At what pressure does the lattice parameter c of CoRuSi4 (R-3m) reach 20.4874 Å, within 0.0100 Å? Calculations with PBE in CP2K answer this question. The available runs are limited to 0, 2, 4 and 8 GPa.

We begin at 0 GPa. The result is 20.5938 Å.

The value so far is too high. It is known that pressure usually shortens the lattice parameters. The next setting is therefore 4 GPa, on the side this points to. It gives 20.4901 Å.

This meets the target of 20.4874 Å within the tolerance. The search stops after two runs.